## Search over pressure for a chosen elastic constant C33 of ZrB2 (P6/mmm)

Question: at which pressure does the elastic constant C33 of ZrB2 (P6/mmm) reach 380 GPa, within 2 GPa? Answered with PET-OMAD-S calculations in UPET. Runs are limited to 0, 2.5, 5, 7.5 and 10 GPa.

At 10 GPa the calculation gives 407 GPa. With the first run at one end of the range and its value too high, there is only one direction left to search. 5 GPa comes next and yields 381 GPa. 5 GPa gives 381 GPa, within tolerance. Search done after two runs.